Locating the pressure at which SrSnO3 (cubic perovskite) attains a given minimum direct gap

The task is to find the pressure that brings the minimum direct gap of SrSnO3 (cubic perovskite) to 2.948 eV within 0.040 eV. To this end, calculations were performed with PBEsol in Quantum ESPRESSO 7.5. Only the settings 0, 2.5, 5 and 10 GPa are open to calculation in the present work.

The initial run was made at 0 GPa and produced 2.184 eV. The starting setting was the most extreme one available. Its value fell short of the target. Settings on the far side do not exist, so the search moved the other way. With 2.5 GPa, the value is 2.391 eV.

A straight line through the last two runs reaches the target at about 9.2 GPa. The nearest available setting is 10 GPa, which gave 2.961 eV. This value agrees with the target of 2.948 eV within the tolerance, and the search ends here.